**Searching among crystals that contain gallium for a crystal with a set maximum zone-centre phonon frequency without LO shift**

Goal: one of 13 crystals that contain gallium with a maximum zone-centre phonon frequency without LO shift of 433.93 cm⁻¹, within 20.00 cm⁻¹. Candidates are calculated singly with PBEsol in VASP. I start from the known mean atomic mass of the candidates, listed here.

| candidate | structure | mean atomic mass (u) |
|---|---|---|
| AlGaInSb3 | Cm | 96 |
| Ga4InSb4P | I-4 | 91 |
| AlGa2In2As5 | R3m | 77 |
| AlGaInN3 | C2/m | 42 |
| GaInO3 | R-3 | 47 |
| AlGaAsP | Pmc2_1 | 51 |
| GaIn3Te4 | I422 | 116 |
| Ga3InP4 | P-4m2 | 56 |
| LiGaCdPt | F-43m | 96 |
| ScGa2InN4 | R-3m | 44 |
| Ga3InN4 | P3m1 | 48 |
| Ga4BiAs3 | P-43m | 89 |
| Ga4Sb3P | P-43m | 84 |

The choice follows what earlier results show for crystals that contain gallium, namely that the maximum zone-centre phonon frequency without LO shift tends to fall as the mean atomic mass rises. First I calculate AlGaInSb3 and get 306.80 cm⁻¹. That is too low, so I take a crystal with a lower mean atomic mass next: Ga4Sb3P, whose mean atomic mass is 84 u. It gives 305.86 cm⁻¹. The rule of thumb fails for Ga4Sb3P: its result is further from the target. So the mean atomic mass does not settle it, and I keep searching. Since the value falls short of the target, a crystal with a lower mean atomic mass is chosen next. This is Ga3InP4, at 56 u, which gives 367.70 cm⁻¹. Too low, so I move to a lower mean atomic mass and pick GaInO3 (47 u). The result is 633.56 cm⁻¹. From the last two results, a linear estimate puts the target at a mean atomic mass of about 54 u. Among the remaining crystals, AlGaAsP is closest with 51 u. It gives 429.63 cm⁻¹. That matches the target of 433.93 cm⁻¹ within the tolerance, and I stop after five runs.